The goal is a strain normal to the plane of 1.332 %, within 0.100 %, for ZrNb2Pb3O9 (P4/mmm). The setting to adjust is the biaxial strain in the (001) plane, and each run uses PBEsol in VASP. You may choose from -2, -1, +1 and +2 %, and no other settings are possible.

A first calculation at +1 % yields -0.598 %. So far the result is too low, and it is known that a crystal that is stretched in a plane usually gets thinner across it. The search therefore continues with -2 % and obtains 1.333 %. This result lies within the tolerance, and the search ends here.